### Band gap of Cd3Te2Se (P3m1) as a function of strain along [0001] under uniaxial stress

The strain along [0001] under uniaxial stress at which the band gap of Cd3Te2Se (P3m1) equals 0.344 eV, to within 0.008 eV, is found by calculations in VASP 6.6.1 with LDA. The calculations are restricted to the settings -3.6, -2.4, -1.2 and 0 %.

Starting at 0 % gives 0.183 eV. The first run, made at the end of the available range, gave too low a value. This leaves the settings on one side only. Of these, -2.4 % is next, and it yields 0.287 eV.

Fitting a straight line to the last two runs gives roughly -3.7 %. The closest setting is -3.6 %, where the value is 0.346 eV. This meets the target: at -3.6 %, the value is 0.346 eV. The search took three runs.